# Matching a wanted minimum direct gap within crystals of four elements

We search 10 crystals of four elements for a minimum direct gap of 1.760 eV, within 0.060 eV, calculating one candidate after another with vdW-DF3-opt1 in Quantum ESPRESSO.

The table shows the formation energy of every candidate, taken from earlier calculations.

```
candidate   structure  formation energy (eV/atom)
GaB2SbP2         P3m1                        0.03
Ga2TeSeS           Cc                       -0.54
SrMg2AsP         P3m1                       -1.03
AlB2SbP2         P3m1                       -0.02
CaMg2AsP         P3m1                       -1.02
Li2AgPSe4       I-42m                       -0.53
BaMg2AsP         P3m1                       -1.01
Al2TeSeS           Cc                       -0.85
Be2SiSnP4         I-4                       -0.32
MgAg2GeSe4        I-4                       -0.44
```

The choice follows a trend seen for crystals of four elements. Earlier results show that a higher formation energy mostly comes with a smaller minimum direct gap.

1. First up is Be2SiSnP4, which gives 1.237 eV.
2. Too low. We move to a lower formation energy and take Ga2TeSeS, with -0.54 eV/atom, which gives 1.745 eV.

This is the crystal we were after, found after two runs.